Target lattice parameter a for ZrSi2O6 (C222): search over pressure

For ZrSi2O6 (C222), the pressure giving a lattice parameter a of 5.1335 Å within 0.0040 Å is located by calculations with r2SCAN in the unnamed plane-wave code. Runs can be performed at 0, 2, 4 and 8 GPa, and at no other setting.

Run 1 is made at 0 GPa and gives 5.1635 Å.

It is known that pressure usually shortens the lattice parameters. As the value was too high, the search moved to 2 GPa, and the result was 5.1358 Å.

The result agrees with the target of 5.1335 Å within the tolerance, so no further runs were made.